## A wanted longitudinal speed of sound and where to find it among crystals of three elements

Our task is to find, among 11 crystals of three elements, a crystal with a longitudinal speed of sound of 3.493 km/s, within 0.100 km/s. Each candidate is calculated in turn with PET-OMat-S, using UPET 0.3.1. We already know the mean atomic mass of all the candidates, and it is given in the following table.

```
candidate     structure  mean atomic mass (u)
LiInSe2           I-42d                  69.9
VWN2               Pmma                  65.7
Mn2ZnAl          P4/mmm                  50.6
Mn2PdRh          P4/mmm                  79.8
Nb6CoRh            Pm-3                  89.9
LuPtBi     half-Heusler                 193.0
LaCu2Pt3           Cmmm                 141.9
MnNiPd2            Pmm2                  81.6
Zr3Hf2C5           R-3m                  69.1
Cu4AuPd3           Pmm2                  96.3
Co2Ni2Ag           R-3m                  68.6
```

Among crystals of three elements, a higher mean atomic mass has mostly gone together with a lower longitudinal speed of sound in earlier results. We use this trend to decide which candidate to try next.

Our first choice is Mn2ZnAl, for which we obtain 5.816 km/s. Since the result is too high, LaCu2Pt3 comes next. Its mean atomic mass of 141.9 u is higher. The calculation gives 4.004 km/s. As the last result is too high, we pick LuPtBi, whose mean atomic mass of 193.0 u is higher, and find 3.433 km/s. This crystal thus meets the target of 3.493 km/s within the tolerance, and the search is complete after three runs.